Using optB88-vdW in SIESTA 5.4.2, we look for the number of layers at which GaInSe2 (P6_3mc) reaches a minimum direct gap of 1.1 eV, allowing 0.1 eV either way. All geometries were relaxed with PBE+D3(BJ) beforehand. Only a fixed set of settings is available for runs, namely 1, 2, 3 and 4 layers.

The first run, at 3 layers, gives 0.9 eV. That is too low, and from one run we cannot tell which way to go, so the second run is at 4 layers. It gives 0.7 eV. That moved away from the target, so we switch to the other side and try 1 layer. The result is 1.7 eV. With 1 layer and 3 layers on either side of the target, 2 layers is the natural next step. It gives 1.1 eV. This falls inside the tolerance, so the search is finished.